Search over biaxial strain in the (001) plane for a given strain normal to the plane of ZrTi3Si3Ge (Pm)

The question is at which biaxial strain in the (001) plane the strain normal to the plane of ZrTi3Si3Ge (Pm) comes to 1.474 %, within 0.100 %. The runs use PBEsol in VASP 6.6.1. Only the settings -1.6, -0.8, +0.8 and +1.6 % can be computed.

Start at +0.8 %. The run gives -0.689 %.

The value is too low. We know that a crystal that is stretched in a plane usually gets thinner across it. So we move to -1.6 %. The result is 1.494 %.

This is within the tolerance. The search ends.